## Finding the pressure that gives Y3CF5 (P-62m) the volume per atom we want

The question here is simple: which pressure gives Y3CF5 (P-62m) a volume per atom of 13.81 Å³, to within 0.05 Å³? We answer it step by step with PBEsol calculations in GPAW. We are limited to a fixed set of settings here, namely 0, 2, 4 and 6 GPa, so no other values can be chosen.

At 4 GPa, the first run comes out at 13.43 Å³. So far the value is too low. Since pressure lowers the volume per atom, the next setting to try is 2 GPa, which gives 13.79 Å³. The result is close enough to the target value of 13.81 Å³, so no further runs are needed.